We seek the pressure at which FeC5O5 (C2/c) has a band gap of 3.594 eV (tolerance 0.005 eV). The band gap is calculated with LDA, using VASP 6.6.1. Before these calculations, the structures were relaxed with HSE06+D3. The runs are restricted to 0, 0.5, 1 and 1.5 GPa, and no other settings are available.

The first run, at 1.5 GPa, gives 3.499 eV. Since the first run was already at an end of the range and came out too low, all remaining settings lie on one side. 0.5 GPa is next and gives 3.551 eV. Linearly, the target would lie at about -0.33 GPa. The closest setting available is 0 GPa. It gives 3.595 eV. This falls within the tolerance, which ends the search.

The runs described above are collected in the following table, in the order they were performed.

```
pressure (GPa)  band gap (eV)
1.5                     3.499
0.5                     3.551
0                       3.595
```